Our question is this: which biaxial strain in the (001) plane brings the band gap of Al2Ga2SiO8 (C2/m) to 2.945 eV, to within 0.020 eV? To find out, we run calculations with PBEsol in SIESTA. A different method, PBE, was used earlier to relax the crystal structures. The available settings are -1.6, -0.8, 0, +0.8 and +1.6 %, and runs can only be done at these values.

Our first run is at 0 %. It gives 3.053 eV. Since the value is too high and we do not yet know which way to go, we add a run at +1.6 %, which gives 2.832 eV. Following a straight line through the last two runs, the target should be at about +0.78 %. So we try +0.8 %, the nearest available setting, and get 2.946 eV. That is close enough to the target of 2.945 eV, so the search stops here after three runs.